At what pressure does the density of SrHfSnPbO6 (Pmmm) come to 8.24 g/cm³, within 0.03 g/cm³? Calculations with PBE in the unnamed code answer this. The available settings are limited to 0, 3, 6, 9 and 12 GPa.

The first run, at 0 GPa, gives 8.08 g/cm³.

Our current value is too low, and pressure raises the density. The search therefore moves to 6 GPa, which gives 8.37 g/cm³.

A linear estimate from the last two runs points to about 3.3 GPa. The nearest setting we can use is 3 GPa, and it gives 8.23 g/cm³.

This lies within the tolerance around the target of 8.24 g/cm³, and the search stops after three runs.